## Finding the share of Sr replaced by Ca that gives Sr2InPd2 (C2/c) a chosen lattice parameter a

Here the task is to find the share of Sr replaced by Ca that brings the lattice parameter a of Sr2InPd2 (C2/c) to 10.456 Å, with a tolerance of 0.020 Å. The runs are done with SevenNet-0 in SevenNet 0.13.0. My calculations are limited to the following settings: 0, 25, 50, 75 and 100 %.

The first run, at 0 %, gives 10.710 Å.

My first run used a setting at one end of the range, and the value came out too high. That leaves settings on one side only, so I try 50 % next, which gives 10.468 Å.

The result lies within the tolerance of the target, so I am done after two runs.